We look for the share of Ge replaced by C at which Ge (diamond) has a mean nearest-neighbour distance of 1.6171 Å. A result within 0.0400 Å of this counts as a match. All runs use PBE in GPAW. We cannot choose any setting we like here. The only ones we can run are 0, 25, 50, 75 and 100 %.

Our first calculation is at 25 %, and the result is 2.1916 Å. So far the value is too high. To learn which way to move, we need a second point, and we take it at 0 %. The result is 2.4974 Å. A linear estimate from the last two runs puts the target at about 72 %. The nearest setting we can use is 75 %, which gives 1.7301 Å. We are closer now, though not yet there. Continuing the same way to 100 % gives 1.5450 Å. The search ends without a matching setting. The target of 1.6171 Å lies between the results for 75 % and 100 %, which are neighbouring settings, but neither result is within the tolerance. The closer of the two is 100 %, with 1.5450 Å. A straight line between the two results would reach the target at about 90 %.